**A screen of films with (11-20) faces for a chosen ionisation energy**

Using rev-vdW-DF2 in CP2K, we calculate the ionisation energy of 15 films with (11-20) faces one by one until a value of 5.031 eV, within 0.070 eV, is found. Prior to these calculations, the structures were relaxed with PBE.

The band gap of each candidate is known from earlier calculations and is listed in the following table.

| candidate | crystal structure | film | band gap (eV) |
|---|---|---|---|
| Ge5Sn(11-20) | P3m1 | 8.4 Å, H-capped | 0.675 |
| AlInAsP(11-20) | P3m1 | 6.2 Å | 0.817 |
| In5As3P2(11-20) | R3m | 4.3 Å | 1.606 |
| AlBPN(11-20) | P3m1 | 9.5 Å | 1.661 |
| HfSiC2(11-20) | R3m | 9.9 Å | 0.756 |
| SrIn2P2(11-20) | P6_3/mmc | 8.3 Å | 0.349 |
| SnGeSiC(11-20) | P3m1 | 7.5 Å | 0.173 |
| Cd3TeS2(11-20) | P-3m1 | 8.0 Å | 0.292 |
| SiGe(11-20) | P3m1 | 4.0 Å, H-capped | 2.196 |
| AlBN2(11-20) | R3m | 5.7 Å | 2.357 |
| Zn4CdSe5(11-20) | R3m | 6.2 Å | 1.666 |
| Al2Ga2Sb3As(11-20) | R3m | 10.8 Å | 0.623 |
| HfTiSi2C4(11-20) | P3m1 | 8.1 Å | 0.932 |
| SiGe2Sn(11-20) | P3m1 | 4.2 Å, H-capped | 2.410 |
| InAuTeSe(11-20) | R3m | 6.8 Å | 0.235 |

Among films with (11-20) faces, a larger band gap has mostly gone together with a higher ionisation energy in earlier results, and the choice of candidates is guided by this. The first candidate is AlInAsP(11-20), with an ionisation energy of 5.455 eV. The value exceeds the target, so we turn to a smaller band gap and calculate Cd3TeS2(11-20) (0.292 eV), which yields 5.161 eV. With the result above the target, we continue with SnGeSiC(11-20), whose band gap is smaller at 0.173 eV. It gives 4.432 eV. Because this is too low, the search moves to InAuTeSe(11-20), a crystal with a larger band gap of 0.235 eV. Its result is 5.005 eV. No further crystals need to be examined, since this one meets the target within the tolerance.